Among 10 crystals of space group I4/mmm, we look for a mean nearest-neighbour distance of 2.10 Å, allowing 0.04 Å. Candidates are calculated one after another with PBE+D3(BJ) in GPAW 26.7.0. We list the known mean atomic mass for each candidate here.

```
candidate,mean atomic mass (u)
WN,98.92
MoN,54.98
CrN,33.00
LiCu2P2,39.20
Zn3Pb2P2O2,78.28
TiF4,24.77
PtPb2,203.16
Ca2ZnAs2,59.08
Au5HI4,149.35
PtSn2,144.17
```

For crystals of space group I4/mmm, earlier results suggest that the mean nearest-neighbour distance is mostly larger where the mean atomic mass is higher, and the search follows this trend.

The first candidate is PtSn2, with a mean nearest-neighbour distance of 2.87 Å. The result is above the target. Next is TiF4, with a lower mean atomic mass of 24.77 u, giving 1.86 Å. Drawing a straight line through the latest two results gives a mean atomic mass of about 53.14 u. We calculate MoN (54.98 u) and obtain 2.07 Å. This is the crystal we were after, which completes the search.